To find which of 14 crystals of space group Pm-3m reaches a shear modulus of 52 GPa within 2 GPa, the candidates are calculated in turn with MACE-MPA-0 in MACE.

Before the search begins, the volume per atom of each candidate is taken from earlier calculations and listed in the table that follows.

| candidate | volume per atom (Å³) |
|---|---|
| Ni3HgC | 11.529 |
| LiNi3C | 10.596 |
| Lu3ScS4 | 19.256 |
| Cu3HgC | 12.809 |
| Ba3PbO | 33.890 |
| La3MgO | 26.505 |
| Ba3GeO | 31.432 |
| Ca3PbO | 23.620 |
| TaMo3C4 | 10.678 |
| CdPb3S4 | 25.788 |
| BaEu3O4 | 18.083 |
| Sr3PbO | 27.957 |
| Y3InO | 22.435 |
| BaCd3S4 | 24.518 |

Among crystals of space group Pm-3m, a larger volume per atom has mostly gone with a lower shear modulus in earlier results. This trend guides the choice of candidates.

The first crystal to be calculated is Lu3ScS4, and the result is 49 GPa. To bring the value up, the next candidate should have a smaller volume per atom. The choice is BaEu3O4, at 18.083 Å³, which gives 52 GPa. This value matches 52 GPa within the tolerance, so this crystal is the one that was looked for.